The target is an in-plane stress of 8.72 GPa for Ti2NbN3 (Immm), with a tolerance of 1.00 GPa. The setting varied is the biaxial strain in the (100) plane. Each run uses PBE in VASP. The set of possible settings was limited to -2, -1, +1 and +2 %.

A first calculation at +1 % returns 5.55 GPa.

The value obtained so far is too low. Since more stretching needs more tensile stress, the search moves to +2 %. This run gives 10.67 GPa.

Neither +1 % nor +2 % gives a result within the tolerance. Their results lie on opposite sides of the target of 8.72 GPa. The closest value is 10.67 GPa, from +2 %. Linear interpolation between them gives approximately +1.6 %.